Matching a required effective hole mass across crystals of two elements

Among 13 crystals of two elements, the crystal with an effective hole mass of 0.49 mₑ, within 0.07 mₑ, was searched for by calculating candidates individually with PBEsol in VASP.

The band gap of each candidate, as obtained in earlier calculations, appears in the table below.

```
candidate	band gap (eV)
HfS2 (Pca2_1)	0.99
SiGe (P2_1/m)	0.39
CaSe (P6_3/mmc)	2.30
LiS (P6_3/mmc)	0.98
Ta2O5 (Pbam)	2.94
MgF2 (fluorite)	6.27
Si7Ge3 (I-4m2)	0.30
MgSe (zinc blende)	2.52
Si7Ge (R3m)	0.42
MnSe (R-3m)	0.30
CsI (CsCl type)	3.82
Lu2S3 (R-3c)	2.28
PbF2 (Pnma)	4.21
```

In previous work on crystals of two elements, crystals with a larger band gap were found for the most part to have a larger effective hole mass. This observation informed the order in which candidates were examined. Si7Ge was calculated first, with an effective hole mass of 0.20 mₑ. Since the value was too low, HfS2 was calculated next, its band gap of 0.99 eV being larger. The result was 0.34 mₑ. To raise the value, a candidate with a larger band gap was selected. Lu2S3, with 2.28 eV, gave 0.50 mₑ. This crystal thus satisfies the target of 0.49 mₑ and concludes the search.